The question is which pressure brings the shear modulus of Pt3Sn (Cu3Au type) to 70.37 GPa, within 1.00 GPa. Calculations with PET-OMAD-S in UPET answer it. Runs are possible only at 0, 3, 6, 9 and 12 GPa.

First setting: 0 GPa. Result: 61.08 GPa. The first setting lay at the edge of the range. The resulting value was too low. The search could only continue in one direction. It continued with 3 GPa. The value there is 65.16 GPa. The linear estimate from the last two runs is about 6.8 GPa. The closest setting on offer is 6 GPa. The result is 70.32 GPa. This is close enough to 70.37 GPa. The search is complete.